## Search of crystals of space group C2/m for a given minimum direct gap

Target: a minimum direct gap of 4.6 eV within 0.2 eV, among 11 crystals of space group C2/m. Each candidate is calculated in turn with HSE06@PBE in GPAW 26.7.0. The structures used here are those relaxed with PBEsol.

Already known for all candidates is the mean atomic mass:

```json
[
  {"candidate": "AlGaS3", "mean atomic mass (u)": 38.58},
  {"candidate": "Si3CO8", "mean atomic mass (u)": 18.69},
  {"candidate": "CaZnO2", "mean atomic mass (u)": 34.36},
  {"candidate": "Ga2AsP", "mean atomic mass (u)": 61.34},
  {"candidate": "Na3GaO3", "mean atomic mass (u)": 26.67},
  {"candidate": "SiO2", "mean atomic mass (u)": 20.03},
  {"candidate": "Na2AlGaO4", "mean atomic mass (u)": 25.84},
  {"candidate": "Mg5CdO6", "mean atomic mass (u)": 27.49},
  {"candidate": "LaTaO4", "mean atomic mass (u)": 63.98},
  {"candidate": "Mg2ZnCdO4", "mean atomic mass (u)": 36.30},
  {"candidate": "Zr2N2O", "mean atomic mass (u)": 45.29}
]
```

The choice is guided by earlier results for crystals of space group C2/m: where the mean atomic mass is higher, the minimum direct gap is mostly smaller. Starting with Mg2ZnCdO4 gives 3.9 eV. Too low. Next is Mg5CdO6, whose mean atomic mass is lower at 27.49 u, giving 4.5 eV. The result is within the tolerance, and this crystal is the one sought.